# Finding the biaxial strain in the (010) plane that gives GaInO3 (C2/m) the wanted minimum direct gap

Task: find the biaxial strain in the (010) plane at which the minimum direct gap of GaInO3 (C2/m) reaches 1.49 eV, within 0.02 eV. We answer this with PBEsol calculations in VASP. You can run the calculation at 0, +1.5, +3 and +4.5 %, but at no other setting.

Run 1 is at 0 %. We get 1.64 eV. Our first run took an end setting. The value came out too high. So we can only move in one direction. We try +3 % and get 1.45 eV.

Between 0 % and +3 % the target must be crossed. So the next run is at +1.5 %. This gives 1.56 eV. We stop here. The target of 1.49 eV lies between the values from +1.5 % and +3 %, and no setting lies between them. Both values are outside the tolerance. +3 % comes closest with 1.45 eV. Interpolation gives an estimate of about +2.5 %.

The following table gives each run from the steps above, in the order they were made.

| strain (%) | minimum direct gap (eV) |
|---|---|
| 0 | 1.64 |
| 3 | 1.45 |
| 1.5 | 1.56 |